## Finding the pressure that sets the volume per atom of GeSe (rock salt)

Goal: the pressure where GeSe (rock salt)'s volume per atom comes to 22.175 Å³, within 0.090 Å³. Calculations are done with PW91 in VASP. We can run the calculation at 0, 1.5, 3, 4.5 and 6 GPa only.

At 0 GPa, the first run gives 22.774 Å³. The value so far is too high. We know that pressure lowers the volume per atom. So the next setting is 3 GPa. It gives 21.747 Å³.

A straight line through the last two runs reaches the target at about 1.7 GPa. The nearest available setting is 1.5 GPa. It gives 22.215 Å³. This is within the tolerance. The search ends.